The task is to find, among 14 crystals of two elements, a crystal whose band gap is 2.396 eV, within 0.200 eV. Each candidate is calculated in turn with PBE+U as implemented in VASP. All structures used here were relaxed beforehand with PBE. The following table gives the mean atomic mass, which is known for all candidates.

| candidate | structure | mean atomic mass (u) |
|---|---|---|
| FeF3 | R-3c | 28.21 |
| Al2O3 | R-3c | 20.39 |
| GeO2 | P3_221 | 34.88 |
| FeF2 | rutile | 31.28 |
| MnO | P4_2/mmc | 35.47 |
| Gd2O3 | R-3c | 72.50 |
| TiO2 | I4_1/amd | 26.62 |
| TiO2 | P3_221 | 26.62 |
| FeO | P4_2/mmc | 35.92 |
| In2O3 | R-3c | 55.53 |
| MnP4 | P-1 | 35.77 |
| ZnS | P6_3mc | 48.72 |
| CuO | P4_2/mmc | 39.77 |
| CdO | P4_2/mmc | 64.20 |

Earlier results for crystals of two elements show that those with a higher mean atomic mass mostly have a smaller band gap. This tendency guides the choice among the candidates.

For CdO, the first candidate, the band gap comes out as 0.000 eV. Because this is too low, the search moves to ZnS, a crystal with a lower mean atomic mass of 48.72 u. Its result is 2.355 eV. The search thus ends with this crystal, which meets the target within the tolerance.